Calculations with PBEsol in Quantum ESPRESSO are used to search 11 crystals that contain gallium for one whose band gap comes to 0.79 eV, allowing a deviation of 0.09 eV, with one candidate calculated at a time. The geometries were not relaxed anew here, but taken from an earlier relaxation with PBE. The mean atomic mass of each candidate is already known and is listed in the table below.

| candidate | mean atomic mass (u) |
|---|---|
| AlGa2InO6 (R3) | 37.7 |
| AlGaIn2O6 (R3) | 42.2 |
| AlGaAsN (P222_1) | 46.4 |
| Ti6GaPb (P-6m2) | 70.5 |
| Ga5As2P3 (R3m) | 59.1 |
| Sc2GaInO6 (Cm) | 37.0 |
| Al3Ga2Sb5 (I-4m2) | 82.9 |
| YSc2GaN4 (R-3m) | 38.1 |
| Ga6Sb3As2P (Pm) | 80.4 |
| Ga3In2As3N2 (Imm2) | 69.2 |
| Sc2Al3GaN6 (P-1) | 27.1 |

Among crystals that contain gallium, a higher mean atomic mass has mostly gone together with a smaller band gap in earlier results, which provides a guide for the search. The search begins with Sc2GaInO6, whose band gap comes out as 3.12 eV. The result lies above the target, so the next candidate should have a higher mean atomic mass. This is Ga6Sb3As2P, whose mean atomic mass is 80.4 u, and it yields 0.00 eV. A linear estimate from the two latest results gives a mean atomic mass of about 69.4 u for the target, and Ga3In2As3N2, which at 69.2 u comes nearest among the remaining crystals, gives 0.00 eV. The result is too low, so a candidate with a lower mean atomic mass is needed, and Ga5As2P3, at 59.1 u, gives 0.73 eV. This crystal thus meets the target of 0.79 eV, which concludes the search.